## Picking one of the crystals of space group Cm that contain germanium by its transverse speed of sound

Among 11 crystals of space group Cm that contain germanium, we are looking for one whose transverse speed of sound is 4.4 km/s, to within 0.1 km/s. Each candidate is calculated in turn with PET-MAD-S 1.6 in UPET.

The table below lists the mean atomic mass of each candidate, which is already known.

```
candidate    mean atomic mass (u)
GePb2C                     124.76
W2MoSi3Ge3                  85.09
Ge5C7                       37.27
ZrSi3Ge4                    58.25
Cu4GeSnTe6                 100.93
Ge4Sn4Te7Se                108.60
Si9GeC4                     26.67
GaGeSn2                     94.94
Si2Ge2SnC                   55.36
TaWSi3Ge                    86.95
Si4Ge4SnC                   53.36
```

Earlier results show that, for crystals of space group Cm that contain germanium, the transverse speed of sound is mostly lower where the mean atomic mass is higher. This is the rule we use to pick candidates.

We begin with Cu4GeSnTe6, which gives 1.9 km/s.

We are too low, which points to a crystal with a lower mean atomic mass. With 37.27 u, Ge5C7 fits, and it gives 3.2 km/s.

The result is below the target. We therefore move to a lower mean atomic mass and try Si9GeC4 (26.67 u), which gives 5.4 km/s.

So the search ends without a match. Going by the results so far and the rule that guided the search, the crystal we want should have a mean atomic mass between 26.67 u and 37.27 u, but none of the untried candidates falls in that range. The closest result was that of Si9GeC4, at 5.4 km/s.